For MgO (P6_3/mmc), we search for the pressure that gives a mean nearest-neighbour distance of 2.010 Å within 0.004 Å, using SevenNet-0 in SevenNet 0.13.0. For this question, the data set offers runs at 0, 4, 8, 12 and 16 GPa and nowhere else.

We start at 0 GPa and obtain 2.033 Å. The value so far is too high. Since pressure usually brings the atoms closer together, the search moves to 8 GPa, which gives 1.992 Å. A straight line through the last two runs reaches the target at about 4.5 GPa. The nearest available setting is 4 GPa, which gives 2.011 Å. The result is close enough to the target, and no further run is needed.